The pressure is adjusted until the band gap of TiWO5 (I4mm) lies within 0.005 eV of 0.695 eV. Each run uses LDA as implemented in GPAW 26.7.0. The available runs cover the settings 0, 1.5, 3 and 6 GPa. No other setting can be run.

At 0 GPa, the result is 0.649 eV. The first run was made at an extreme setting. Its result was too low. This left only the settings on one side as candidates. The next choice was 3 GPa, which gave 0.692 eV. This value is within the tolerance. The search ends after two runs.